# Searching crystals with the zinc-blende structure for a target elastic constant C44

Among 11 crystals with the zinc-blende structure, we look for an elastic constant C44 of 48.1 GPa within 6.0 GPa. Candidates are run one after another with GFN1-xTB in tblite. Earlier calculations give the mean nearest-neighbour distance of each candidate, listed below.

```
candidate	mean nearest-neighbour distance (Å)
BAs	2.0393
SiGe	2.4678
BP	1.9810
AlAs	2.4148
BeSe	2.2273
TiC	1.9809
BN	1.5640
GeC	2.0055
CuI	2.6814
CuCl	2.3849
CuBr	2.5153
```

Earlier results for crystals with the zinc-blende structure show that those with a larger mean nearest-neighbour distance mostly have a lower elastic constant C44. This guides the choice of candidates. First up is CuI: 24.2 GPa. Since the result falls short, the next pick has a smaller mean nearest-neighbour distance: SiGe at 2.4678 Å, yielding 48.1 GPa. That matches the target of 48.1 GPa, and the search among crystals stops here.